Adjusting the biaxial strain in the (001) plane to reach a required volume per atom of ScTaO4 (P2/c)

The question is at which biaxial strain in the (001) plane the volume per atom of ScTaO4 (P2/c) reaches 11.562 Å³, within 0.030 Å³. This is answered by calculations with PBEsol in the unnamed plane-wave code. Apart from -4.5, -3, -1.5 and 0 %, no settings are accessible to the runs.

At -1.5 %, a value of 11.341 Å³ is obtained. The value so far is too low. Since stretching a crystal usually gives it more volume, the next run uses 0 %, which gives 11.543 Å³. This falls within the tolerance, so the search is complete after two runs.